## A search over the biaxial strain in the (100) plane for a target strain normal to the plane of NiPtSiGe (Pm)

I ask at which biaxial strain in the (100) plane the strain normal to the plane of NiPtSiGe (Pm) reaches 2.523 %, within 0.200 %, and answer this with PET-OMat-S calculations in UPET. Calculations were feasible at -2, -1, +1 and +2 % and at no other setting.

At +1 %, the first calculation yields -1.143 %. At this point my result was too low. It is known that a crystal that is stretched in a plane usually gets thinner across it, so the next setting I chose was -1 %, and it yielded 1.244 %.

A straight line through the last two runs reaches the target at about -2.1 %. The nearest available setting is -2 %, which gives 2.516 %. The result agrees with 2.523 % within the tolerance, which concluded the search. In total I made three runs.